I looked for the share of Al replaced by In at which the lattice parameter c of Al2GaAsP2 (Cm) reaches 8.1028 Å, within 0.0200 Å, by calculating it with r2SCAN in VASP. Only 0, 25, 50, 75 and 100 % can be used as settings.

The first run, at 100 %, gives 8.2088 Å. First run: an extreme setting, and the value is too high. There is nothing further out in that direction, so the search moves the other way. 50 % gives 8.0354 Å.

A straight line through the last two runs reaches the target at about 69 %. The nearest available setting is 75 %, which gives 8.1126 Å. That is close enough to the target of 8.1028 Å, and no further runs were needed.